# Finding the biaxial strain in the (100) plane that gives SiGeSn2O8 (C2) a desired density

We ask at which biaxial strain in the (100) plane the density of SiGeSn2O8 (C2) reaches 4.057 g/cm³, within 0.007 g/cm³, and answer this with PBEsol calculations in VASP 6.6.1. Runs are available at -0.75, 0, +0.75 and +1.5 % and at no other settings.

A first run at 0 % returns 4.081 g/cm³.
The value so far is too high. Since stretching a crystal usually lowers its density, the next run moved to +1.5 %, which gave 4.002 g/cm³.
From a straight line through the last pair of results, the target should be reached near +0.46 %. The nearest setting available to us is +0.75 %, and it yields 4.044 g/cm³.
Between 0 % and +0.75 %, two neighbouring settings, the result passes through 4.057 g/cm³, yet neither run is within the tolerance. We therefore report +0.75 % as the closest, at 4.044 g/cm³, and note that linear interpolation gives about +0.49 %.